We determine the strain along [001] under uniaxial stress at which the transverse strain of AlGaInAs3 (Cm) reaches −0.154 % within 0.030 %, using PBEsol calculations in VASP 6.6.1. Calculations are available only at the following settings: -1, -0.5, +0.5 and +1 %.

The first setting, −1 %, yields 0.341 %. It is known that a crystal that is stretched in one direction usually shrinks across it. As the value so far is too high, the search moves to −0.5 %, which gives 0.169 %. From a straight line through the last two runs, the target lies at about +0.44 %. The run at +0.5 %, the closest available setting, gives −0.166 %. This meets the target of −0.154 % within tolerance, and the search stops.